The task is to find, among 12 crystals that contain lithium, a crystal whose longitudinal speed of sound is 7.75 km/s, with a tolerance of 0.20 km/s. Each candidate is calculated in turn using PET-OMat-S in UPET 0.3.1.

Each candidate's mean nearest-neighbour distance, known from earlier work of this kind, is given in the table that follows.

| candidate | mean nearest-neighbour distance (Å) |
|---|---|
| Li2TaPO6 (R3) | 1.80 |
| Li2S (P6_3/mmc) | 2.30 |
| LiCo2O4 (Imma) | 1.88 |
| Li2AlGaO4 (C2/m) | 1.99 |
| LiCrS2 (C2/m) | 2.47 |
| Li2FeO3 (Cmc2_1) | 1.85 |
| NaLi2LaBi2 (P-3m1) | 3.00 |
| LiNbMoO6 (R3) | 1.87 |
| NaLiTaNbS6 (R3) | 2.43 |
| LiIn2Rh (Heusler) | 2.83 |
| Li3SbSe3 (R-3) | 2.61 |
| Li18Ga5Si3 (P3m1) | 2.57 |

Among crystals that contain lithium, a larger mean nearest-neighbour distance has mostly gone together with a lower longitudinal speed of sound in earlier results, and this is used to choose among the candidates.

The search begins with LiIn2Rh, for which the calculation gives 3.96 km/s. The result is below the target. We therefore move to a smaller mean nearest-neighbour distance and take Li2TaPO6 (1.80 Å), which gives 7.73 km/s. This crystal meets the requirement, and the search is complete.